The target is a net spin moment per atom of 1.40 μB for MnFeCo3Ni3 (P4mm), within 0.01 μB, and the variable to adjust is the biaxial strain in the (001) plane. Each run was a calculation with PBEsol in GPAW. Because the available runs cover just 0, +1.2, +2.4 and +3.6 %, the question can only be answered to the resolution of these settings.

At +2.4 %, the first calculation gives 1.38 μB.

Since this is too low and a single run gives no direction, a second run followed at +3.6 %, giving 1.40 μB. This lies close enough to the target of 1.40 μB, and the search was therefore stopped after two runs.